Target volume per atom among crystals that contain oxygen

Which of 14 crystals that contain oxygen has a volume per atom of 17.0 Å³, within 0.4 Å³? The volume per atom is calculated with PBE+D3(BJ) in VASP 6.6.1, one candidate at a time.

Candidates with their known mean atomic mass:

```
candidate         structure  mean atomic mass (u)
SrNbO3     cubic perovskite                    46
SiO2                  Fd-3m                    20
Al2O3                 P-6m2                    20
SrO               rock salt                    52
SrTiO3     cubic perovskite                    37
ZrO2               P4_2/nmc                    41
PbO                    Pmmn                   112
SnO2                   R-3m                    50
NaH12BrO6                P1                    11
SrO                P6_3/mmc                    52
CrO2                  P-6m2                    28
Sr2Sb2O               P-3m1                    87
CrClO                  Pmmn                    34
SrHfNbO6              F-43m                    51
```

The choice is guided by earlier results for crystals that contain oxygen: a higher mean atomic mass mostly means a larger volume per atom. First: CrClO, giving 16.4 Å³. Too low, hence SrTiO3, with mean atomic mass 37 u, which is higher. It gives 12.0 Å³. Against the rule of thumb, SrTiO3 lands further from the target. Mean atomic mass alone does not decide, and the search goes on. Since the value is too low, we pick SrO (rock salt) with its higher mean atomic mass (52 u) and obtain 17.2 Å³. The result meets 17.0 Å³ within the tolerance, and this crystal is the one looked for.